Using PBEsol in Quantum ESPRESSO 7.5, candidates from 8 films with (100) faces that contain tungsten are calculated in turn to find a surface energy of 2.885 J/m², within 0.060 J/m². The candidates, with mean nearest-neighbour distance as known from earlier calculations:

```
candidate	crystal structure	film	mean nearest-neighbour distance (Å)
WP2(100)	C2/m	14.8 Å	2.396
Ta3WN4(100)	Imm2	4.4 Å	2.090
HfWO4(100)	Pmmm	7.6 Å	1.948
WMo(100)	Cmmm	4.7 Å	2.642
WMoN2(100)	Imm2	4.3 Å	2.075
TiW(100)	Cmmm	7.8 Å	2.622
Nb2RuWN3(100)	Imm2	10.5 Å	2.071
TiNi4W(100)	C2/m	7.7 Å	2.493
```

Earlier results for films with (100) faces that contain tungsten show that those with a larger mean nearest-neighbour distance mostly have a higher surface energy. This guides the choice. WMoN2(100) is calculated first and gives 2.332 J/m². That is below the target, so the next candidate should have a larger mean nearest-neighbour distance: WP2(100), whose mean nearest-neighbour distance is 2.396 Å. It gives 1.802 J/m². For WP2(100) the value moved away from the target, against the rule of thumb. The mean nearest-neighbour distance alone does not decide, and the search continues. Since the value is too low, WMo(100) is tried next for its larger mean nearest-neighbour distance of 2.642 Å. It gives 4.173 J/m². Following a straight line through the last two results, a mean nearest-neighbour distance of about 2.508 Å should fit. TiNi4W(100), with 2.493 Å, is the nearest remaining and gives 2.914 J/m². Close enough to 2.885 J/m², so this crystal is the one looked for.